**Search over biaxial strain in the (0001) plane for a set density of InMo6Se8 (R-3)**

Question: at which biaxial strain in the (0001) plane does the density of InMo6Se8 (R-3) reach 6.597 g/cm³, within 0.020 g/cm³? Calculations with PET-OMat-S in UPET 0.3.1 are used to find out. We can set up runs at -1, 0, +1 and +2 % and at no other setting.

First run at 0 %: 6.827 g/cm³. Current value too high. As stretching a crystal usually lowers its density, +1 % is the setting to try now. It gives 6.712 g/cm³.

Straight-line estimate: +2.0 %. The run at +2 %, nearest to it, yields 6.594 g/cm³. Target reached, and the search ends after three runs.